The share of Zn replaced by Cu giving a volume per atom of 21.293 Å³ ± 0.080 Å³ for Zn4SiSn3P8 (C2) is sought. Runs are made with PET-MAD-S 1.6 in UPET 0.3.1. Calculations can be carried out at 0, 25, 50, 75 and 100 % and at no other settings.

The search begins at 100 %, which gives 20.155 Å³. With the first value too low and the first setting already at the edge of the range, all remaining candidates lie on one side. The run at 75 % followed, giving 20.555 Å³.

A straight line through the last two runs reaches the target at about 29 %. The nearest available setting, 25 %, gives 21.331 Å³. The result lies within the tolerance of the target, so the search was ended after three runs.